Among 10 crystals of space group Immm, the search looks for one whose maximum zone-centre phonon frequency without LO shift comes to 530 cm⁻¹, give or take 20 cm⁻¹, calculating candidates one by one with PET-MAD-S 1.6 in UPET 0.3.1.

Earlier calculations already provide the volume per atom of each candidate, listed in the table below.

```
candidate  volume per atom (Å³)
Sn3TeSe2                  29.14
Y2Ga3N5                   11.71
NbV2CN2                    9.56
Hf2VCN2                   11.00
YSc2N3                    12.47
TiMo3                     15.84
Y2Al3N5                   11.13
Y2In3N5                   13.44
Ge5Se4S                   21.92
WMo3Si8                   13.29
```

The choice is guided by a trend seen in earlier results for crystals of space group Immm: those with a larger volume per atom mostly have a lower maximum zone-centre phonon frequency without LO shift.

The first candidate is NbV2CN2, and its maximum zone-centre phonon frequency without LO shift comes out at 673 cm⁻¹.

The value lies above the target. A larger volume per atom is needed, and WMo3Si8, with 13.29 Å³, gives 432 cm⁻¹.

On a linear estimate from the last two results, the target lies at a volume per atom near 11.77 Å³. Y2Ga3N5, with 11.71 Å³, is the closest of the remaining crystals and gives 683 cm⁻¹.

A straight line through the last two results puts the target at a volume per atom of about 12.67 Å³. Of the crystals left, YSc2N3 comes closest with 12.47 Å³, and it gives 542 cm⁻¹.

With that, the target of 530 cm⁻¹ is met within the tolerance, and the search has found its crystal after four runs.